We sought, among 11 titanium vacancies, one with a defect formation energy of 1.4 eV, within 0.3 eV. The defect formation energy was calculated for one candidate at a time, using MACE-MPA-0 in MACE 0.3.16.

For each candidate, the table below lists the outward shift of the neighbours from earlier calculations.

```
candidate     crystal structure                                      defect  mean outward shift of neighbours (Å)
TiNbSi4                    F222                Ti vacancy, cell of 35 atoms                                 -0.03
TiIrO4                     Cmmm                Ti vacancy, cell of 23 atoms                                  0.17
TiAl2                      Pmmn                Ti vacancy, cell of 23 atoms                                 -0.04
TiTaAl4                    Imma                Ti vacancy, cell of 23 atoms                                 -0.02
TiAlWC                      R3m                Ti vacancy, cell of 27 atoms                                  0.02
TiTa3C4                  P4/mmm                Ti vacancy, cell of 31 atoms                                  0.07
HfTiN2                       C2  Ti vacancy (site 1 of 3), cell of 35 atoms                                  0.08
Ti2C                      Fd-3m                Ti vacancy, cell of 23 atoms                                  0.05
TiAl5Co                  P4/mmm                Ti vacancy, cell of 27 atoms                                 -0.04
La4Ti5Te3O24                 P1  Ti vacancy (site 1 of 5), cell of 35 atoms                                  0.24
TiNbAl2Ru4                 R-3m                Ti vacancy, cell of 31 atoms                                 -0.02
```

Earlier results for titanium vacancies show that those with a larger outward shift of the neighbours mostly have a higher defect formation energy, and this trend guided the choice of candidates.

The first candidate, the Ti vacancy in TiAlWC, gives a defect formation energy of 3.7 eV. With the value above the target, we turned to the Ti vacancy in TiAl2, whose outward shift of the neighbours is smaller at -0.04 Å, giving 1.5 eV. With this result within the tolerance, the crystal meets the target of 1.4 eV, and no further candidates were examined.